Screening of crystals of three elements for a target density

We sought, among 11 crystals of three elements, a crystal with a density of 8.22 g/cm³, within 0.20 g/cm³. The density was calculated for one candidate at a time with PBEsol in VASP.

The mean atomic mass of each candidate is already known and is listed below.

```
candidate,structure,mean atomic mass (u)
MgMoN2,P-6m2,37.07
BaFe2S3,Cmcm,57.53
NaBr2Cl,P4/mmm,54.56
Nb4NiSi,P4/mcc,76.40
Ni6Si2B,P-62m,46.57
HfTi3N4,P-6m2,47.26
Si8GeC7,Pm,23.84
Si2GeN4,Pm,26.40
SrNi2Ag3,P6/mmm,88.10
V2RuMo,Heusler,74.73
Ga4SbAs3,Pmm2,78.18
```

Earlier results for crystals of three elements show that those with a higher mean atomic mass mostly have a higher density, and this trend was used to guide the choice of candidates. Starting with Ga4SbAs3, the calculated density is 5.39 g/cm³. As the result falls short of the target, we turned to SrNi2Ag3, whose mean atomic mass is higher (88.10 u). The calculated value is 8.16 g/cm³. This is the crystal sought, identified after two runs.